Searching crystals of space group P2/m for a given shear modulus

Which of these 12 crystals of space group P2/m reaches a shear modulus of 107.6 GPa, to within 4.0 GPa? Candidates were calculated one by one, PET-OMat-S in UPET.

Earlier calculations give the following mean nearest-neighbour distances for the candidates:

```
candidate	mean nearest-neighbour distance (Å)
YSc2InN4	2.2962
Fe7Co6Ni	2.4571
MnFe2Pt3	2.6489
Zr6CN5	2.2935
CoNiRu2Si8	2.3486
TiNb7N8	2.1661
CoPdRu2Si8	2.3817
NbCrC	2.0391
Zr2HfTiN4	2.2193
Fe3Cu4Pd3Pt2	2.6147
CoPtRu2Si8	2.3855
CoNiSe4	2.4159
```

Previous results for crystals of space group P2/m say that a larger mean nearest-neighbour distance mostly means a lower shear modulus, at least within this group. The search relies on that.

The first run, for TiNb7N8, gives 98.5 GPa.

The result is too low. NbCrC, whose mean nearest-neighbour distance is 2.0391 Å and so smaller, gives 107.0 GPa.

That is close enough to 107.6 GPa to be within the tolerance, so this crystal is the one sought.